## Data for ZrHfTi2O8 (C2/m): mean nearest-neighbour distance against biaxial strain in the (100) plane

For ZrHfTi2O8 (C2/m), the biaxial strain in the (100) plane is to be found at which the mean nearest-neighbour distance equals 1.9946 Å to within 0.0005 Å. The question is answered by calculations with r2SCAN, using VASP 6.6.1. No settings other than -1, -0.5, 0, +0.5 and +1 % were considered in the calculations.

The first run, at 0 %, gives 1.9897 Å. The next run used +0.5 %, which gave 1.9921 Å. This setting was chosen on the side indicated by physics, since stretching a crystal usually moves its atoms apart and the preceding value was too low. The target is estimated at about +1.02 % by a straight line through the two latest runs. The nearest setting that can be used is +1 %, and it gives 1.9947 Å. The target 1.9946 Å is thereby reached within the tolerance, and no further runs were made.